PET-OMat-S calculations in UPET are used to find the biaxial strain in the (0001) plane at which Pb4TeSe2S (R3m) has a volume per atom of 30.35 Å³, to within 0.03 Å³. Calculations can be done at -1, -0.5, 0, +0.5 and +1 % only.

Starting at 0 %, the result is 30.54 Å³.

So far the result is too high. Because stretching a crystal usually gives it more volume, the search moves to −0.5 %. The result there is 30.41 Å³.

Right direction, not far enough. Next at −1 %: 30.28 Å³.

No available setting is within the tolerance. Between the neighbouring settings −1 % and −0.5 % the result passes 30.35 Å³, but neither value is near enough. −0.5 % is closer and gives 30.41 Å³. Drawing a straight line between the two results gives about −0.73 % as the crossing point.